Using LAMMPS with Stillinger-Weber, the search determines the biaxial strain in the (100) plane at which the volume per atom of ZnCd6Te6S (Cm) equals 31.512 Å³, within a tolerance of 0.030 Å³. The available settings are -0.5, 0, +0.5 and +1 %, and runs at any other setting are not possible.

A first calculation at +0.5 % yields 31.898 Å³.

The value obtained so far is too high. Because stretching a crystal usually gives it more volume, the search moves to 0 %, which gives 31.700 Å³.

Drawing a straight line through the two most recent results puts the target near -0.47 %, so the next run uses the closest available setting, -0.5 %, and obtains 31.504 Å³.

This result lies within the tolerance around the target of 31.512 Å³, so the search stops here after three runs.

Each run mentioned above appears in the table below, listed in the order of execution.

```json
[
  {"strain (%)": 0.5, "volume per atom (Å³)": 31.898},
  {"strain (%)": 0, "volume per atom (Å³)": 31.700},
  {"strain (%)": -0.5, "volume per atom (Å³)": 31.504}
]
```